Search of crystals of four elements for a wanted density

For 11 crystals of four elements, the aim was to find one with a density of 4.84 g/cm³, within 0.20 g/cm³. The density was obtained one candidate at a time, with PBE in VASP 6.6.1. For each candidate, the mean atomic mass, which was known beforehand, is given in the following table.

| candidate | structure | mean atomic mass (u) |
|---|---|---|
| Sc2AlGaSe6 | R3 | 66.0 |
| TiNbCo9W | P4mm | 71.3 |
| NbGaRhRu | P4mm | 91.7 |
| MgZn2Hg2O5 | C2/m | 63.6 |
| Mg3Zn2CdO6 | Cm | 34.3 |
| Sc2AlInN4 | P-4m2 | 36.0 |
| Ga5As2P2N | Pm | 57.4 |
| La2Al4Ni3Ag3 | Amm2 | 73.8 |
| TiAlAgRu | F-43m | 70.9 |
| Zn3TlPt3Sn | Amm2 | 138.1 |
| BaLa3P3S | P-6m2 | 84.9 |

For crystals of four elements, a higher mean atomic mass has been found in earlier results to go mostly with a higher density. The choice was guided by this.

A value of 10.16 g/cm³ was obtained for TiNbCo9W, the first candidate. To bring the result down, Mg3Zn2CdO6 was taken next, as its mean atomic mass of 34.3 u is lower. It gave 4.39 g/cm³. By a linear estimate through the last two results, the target lies at a mean atomic mass of about 37.2 u. Among the remaining candidates, Sc2AlInN4 is closest, at 36.0 u, and gave 4.29 g/cm³. The result for Sc2AlInN4 moved away from the target, against the rule of thumb, so the mean atomic mass is not all that counts. The search was continued. To bring the result up, Ga5As2P2N was taken next, as its mean atomic mass of 57.4 u is higher. It gave 4.78 g/cm³. The tolerance is met, so this is the crystal that was being looked for.